# Finding the right biaxial strain in the (001) plane for a target band gap of SnO2 (rutile)

For SnO2 (rutile), which biaxial strain in the (001) plane brings the band gap to 2.555 eV, give or take 0.010 eV? We find out by running HSE06 in VASP 6.6.1. The geometries come from an earlier relaxation with PBEsol. Only the settings -0.75, 0, +0.75 and +1.5 % can actually be computed here.

We start at 0 % and get 2.627 eV. This lies above the target. To see which way the value moves, we run at +1.5 % as well and get 2.477 eV. From a linear estimate, the target should lie near +0.72 %. The closest setting available is +0.75 %, giving 2.550 eV. That meets the target, so we stop after three runs.